# Reaching a wanted mean nearest-neighbour distance in TaWC2 (C2/m) by adjusting the shear strain between [001] and [010]

The question for TaWC2 (C2/m) is this: at which shear strain between [001] and [010] does its mean nearest-neighbour distance come to 2.144 Å, within 0.001 Å? Calculations with MACE-MPA-0 in MACE 0.3.16 will tell us. The only settings at which we can run the calculation are 0, +1.5, +3 and +4.5 %.

At 0 %, the first calculation gives a value of 2.160 Å.
A value that is too high at an end of the range tells us which way to go, since settings exist on one side only. The next step is +3 %, and this run gives 2.154 Å.
The direction was right and the step too short, so we continue to +4.5 % and find 2.143 Å.
This meets the target of 2.144 Å within the tolerance, which brings the search to an end.
If we interpolate between the runs, the value of exactly 2.144 Å corresponds to about +4.36 %.

The table below collects all of the runs just described, listed in the order in which they were carried out.

| strain (%) | mean nearest-neighbour distance (Å) |
|---|---|
| 0 | 2.160 |
| 3 | 2.154 |
| 4.5 | 2.143 |